## Finding a crystal with a set band gap among crystals that contain germanium

We searched 11 crystals that contain germanium for one with a band gap of 2.99 eV (within 0.10 eV). Candidates were calculated one after another with rVV10 in VASP. All calculations started from structures that had been relaxed with PBE. The table below gives the known mean atomic mass of each candidate.

\begin{tabular}{lrr}
\hline
candidate & structure & mean atomic mass (u) \\
\hline
Si7Ge3 & R3m & 41 \\
GeO2 & P4\_12\_12 & 35 \\
SiGe2SnO8 & Pm & 35 \\
Sc2GeTe2Se2 & Imm2 & 82 \\
Sr6SiGeO2 & Pmma & 66 \\
NaGeN & P6\_3mc & 37 \\
NiPd2IrGe2 & P2\_1/m & 102 \\
Ti3Co3Si2Ge & P-62m & 50 \\
GeO2 & C222\_1 & 35 \\
WGe2 & I4/mmm & 110 \\
SiGe3 & Cm & 61 \\
\hline
\end{tabular}

For crystals that contain germanium, earlier results indicated that the band gap is mostly smaller where the mean atomic mass is higher. The choice was guided by this.

The first candidate was WGe2, and its band gap came out as 0.00 eV. Since the result was too low, we chose NaGeN, with a lower mean atomic mass (37 u). Its result was 1.44 eV. This was too low, so a crystal with a lower mean atomic mass came next: GeO2 (P4_12_12), whose mean atomic mass is 35 u. It gave 2.90 eV. This crystal met 2.99 eV, which ended the search after three runs.